To find the biaxial strain in the (0001) plane at which MgZn2CdO4 (P3m1) has a band gap of 2.04 eV (within 0.01 eV), I ran PBE0@PBE calculations in GPAW. All geometries come from an earlier relaxation with r2SCAN. Only 0, +0.75, +1.5 and +2.25 % are available as settings for the runs.

A first calculation at +1.5 % returns 2.14 eV. Too high, and one result says nothing about the direction. The next run, at 0 %, gives 2.04 eV. That is within the tolerance, so the search stops here.